Among 10 crystals of space group C2/m, the workflow seeks one with a formation energy within 0.100 eV/atom of -3.370 eV/atom, calculating the formation energy with WC in SIESTA 5.4.2 for one candidate at a time. Candidates and their known mean atomic mass:

| candidate | mean atomic mass (u) |
|---|---|
| Hf3VO8 | 60 |
| HfTiN2 | 64 |
| Ge5Sn2Te7 | 107 |
| W6C5 | 106 |
| ZnSiO3 | 28 |
| Ni2PdSb4 | 102 |
| TiMo | 72 |
| BiAs6 | 94 |
| ZrHfC2 | 73 |
| LuScO3 | 54 |

The choice is guided by earlier results for crystals of space group C2/m: a higher mean atomic mass there mostly comes with a higher formation energy. Run 1: Ge5Sn2Te7, giving -0.153 eV/atom. To lower the result, LuScO3 is tried, with a lower mean atomic mass of 54 u. It gives -3.614 eV/atom. From a straight line through the last two runs, the target lies near a mean atomic mass of 58 u. Hf3VO8 (60 u) is nearest among the rest and gives -3.384 eV/atom. The search stops here, since this crystal matches -3.370 eV/atom.